Out of 11 crystals that contain nickel, we look for one with a volume per atom of 16.697 Å³, within 0.200 Å³, and compute the volume per atom one candidate at a time with LDA in SIESTA 5.4.2.

For each candidate, the mean atomic mass is already known. Here it is:

```
candidate        structure  mean atomic mass (u)
NiPd                  R-3m                  82.6
MnNi3                P-6m2                  57.8
NiPtSi        half-Heusler                  94.0
NiPdIr2Si3Ge            Pm                  88.3
In2Ni3Pd3Sb2          Pmm2                  96.8
NiPtSe2                R3m                 102.9
NiPdSi2             Pmn2_1                  55.3
Al4CoNiRu2            R-3m                  53.5
TiAlNi2            Heusler                  48.1
Ni3Se2                 R32                  66.8
In3Ni2               P-3m1                  92.4
```

Here the mean atomic mass helps us. For crystals that contain nickel, earlier results show that a higher mean atomic mass mostly means a larger volume per atom, so we pick candidates accordingly.

The first candidate is NiPdIr2Si3Ge, which gives 13.828 Å³.

Too low. We move to a higher mean atomic mass and take NiPtSe2, whose mean atomic mass is 102.9 u. It gives 17.331 Å³.

If we draw a straight line through the last two points, the target sits near a mean atomic mass of 100.3 u. The closest remaining candidate is In2Ni3Pd3Sb2, at 96.8 u, and it gives 16.693 Å³.

That matches what we want, so this crystal is our answer.